# Search over biaxial strain in the (001) plane for a set mean nearest-neighbour distance in Ga2AsP (P-4m2)

This entry looks for the biaxial strain in the (001) plane at which Ga2AsP (P-4m2) has a mean nearest-neighbour distance of 2.399 Å, within 0.002 Å. The runs use r2SCAN+rVV10 in VASP. No setting other than -2, -1, 0, +1 and +2 % is open for a run.

At 0 %, the first result is 2.387 Å. The value so far is too low. It is known that stretching a crystal usually moves its atoms apart. The next setting is therefore +2 %. It gives 2.405 Å. The last two points, joined by a straight line, meet the target at about +1.3 %. The closest setting on offer is +1 %. There the value is 2.395 Å. The target of 2.399 Å is bracketed by +1 % and +2 %. These are adjacent settings. Neither result lies within the tolerance. +1 % gives the closest value, 2.395 Å. On a straight line between the two, the target is reached at about +1.4 %.